The search covers 11 films with (11-20) faces, with a target maximum atomic spin moment of 2.962 μB and a tolerance of 0.100 μB. Calculations are made with PBEsol in VASP 6.6.1, one candidate at a time. For each candidate, the mean nearest-neighbour distance from previous calculations is shown in the table below.

<table>
<tr><th>candidate</th><th>crystal structure</th><th>film</th><th>mean nearest-neighbour distance (Å)</th></tr>
<tr><td>NiCu(11-20)</td><td>WC type</td><td>7.4 Å</td><td>2.3842</td></tr>
<tr><td>RbSmTe2(11-20)</td><td>R-3m</td><td>4.6 Å</td><td>3.1583</td></tr>
<tr><td>MnSb(11-20)</td><td>NiAs type</td><td>6.0 Å</td><td>2.6573</td></tr>
<tr><td>NiPd(11-20)</td><td>R-3m</td><td>5.3 Å</td><td>2.4591</td></tr>
<tr><td>CrAgTe2(11-20)</td><td>P-3m1</td><td>6.3 Å</td><td>2.6813</td></tr>
<tr><td>FeNi(11-20)</td><td>WC type</td><td>7.4 Å</td><td>2.4114</td></tr>
<tr><td>MnAsO3(11-20)</td><td>R3m</td><td>10.9 Å</td><td>1.8526</td></tr>
<tr><td>MnNiTe2(11-20)</td><td>R-3m</td><td>7.6 Å</td><td>2.5694</td></tr>
<tr><td>Al2CoCu3(11-20)</td><td>R-3m</td><td>5.8 Å</td><td>2.3270</td></tr>
<tr><td>Cr3W2B10(11-20)</td><td>–</td><td>7 Å, W at the surface</td><td>1.8627</td></tr>
<tr><td>FePt(11-20)</td><td>R-3m</td><td>6.7 Å</td><td>2.5604</td></tr>
</table>

The choice is guided by a trend seen in earlier results for films with (11-20) faces: the mean nearest-neighbour distance and the maximum atomic spin moment mostly rise together. First, Cr3W2B10(11-20) is calculated. Its maximum atomic spin moment is 0.707 μB. Since the value is too low, FeNi(11-20) is calculated next for its larger mean nearest-neighbour distance of 2.4114 Å. The result is 2.916 μB. This matches 2.962 μB within the tolerance, so the search is concluded with this crystal.